At what share of P replaced by N does the mean nearest-neighbour distance of GaP (R-3m) come to 2.1150 Å, within 0.0300 Å? This is settled by calculations with Quantum ESPRESSO using PBEsol. Calculations are available only at 0, 16.7, 66.7, 83.3 and 100 %, so the answer has to be drawn from these settings.

The opening run is made at 66.7 % and returns 1.8386 Å.
Being too low, the value calls for a second run to find the direction, and at 83.3 % this yields 1.7945 Å.
As the previous step moved away from the target, the search turns to the opposite side, at 0 %, where the result is 2.2869 Å.
Linear estimation from the two most recent results places the target near 29 %. The closest setting on offer is 16.7 %, where the result is 2.1191 Å.
This lies within the tolerance, and the search ended there.